### Screening films that contain zinc by surface energy

We search 12 films that contain zinc for a surface energy of 1.15 J/m², allowing 0.05 J/m². One candidate at a time is calculated with SevenNet-0 in SevenNet.

Earlier calculations give the mean nearest-neighbour distance of each candidate:

\begin{tabular}{lrrr}
\hline
candidate & crystal structure & film & mean nearest-neighbour distance (Å) \\
\hline
Mg2ZnCdO4(11-20) & R-3m & 6.1 Å & 2.0452 \\
Mg2ZnO3(001) & Immm & 13.6 Å & 2.0797 \\
ZnSnP2(110) & I-42d & 7.9 Å & 2.4051 \\
Li3ZnSn(11-20) & R3m & 9.1 Å & 2.7126 \\
ZnAl3FeNi3(110) & P4mm & 6.2 Å & 2.4328 \\
Zn2CdSeS2(100) & Imm2 & 8.0 Å & 2.3763 \\
Zn5Te2Se2S(11-20) & R3m & 8.3 Å & 2.4415 \\
ZnSiP2(110) & I-42d & 13.4 Å & 2.2691 \\
ScZnAlO4(11-20) & R3m & 4.8 Å & 1.8852 \\
VZn3(111) & Cu3Au type & 6.5 Å & 2.6661 \\
MgZnSe2(11-20) & R3m & 4.1 Å & 2.4380 \\
MgZnCdO3(11-20) & P3m1 & 6.3 Å & 2.0021 \\
\hline
\end{tabular}

Among films that contain zinc, a larger mean nearest-neighbour distance mostly goes with a lower surface energy, as earlier results show. The search uses this to pick candidates.

The first candidate is Zn2CdSeS2(100), with a surface energy of 0.34 J/m². This is too low, so the next candidate has a smaller mean nearest-neighbour distance: MgZnCdO3(11-20), at 2.0021 Å. It gives 1.15 J/m². That meets the tolerance. The search ends here after two runs.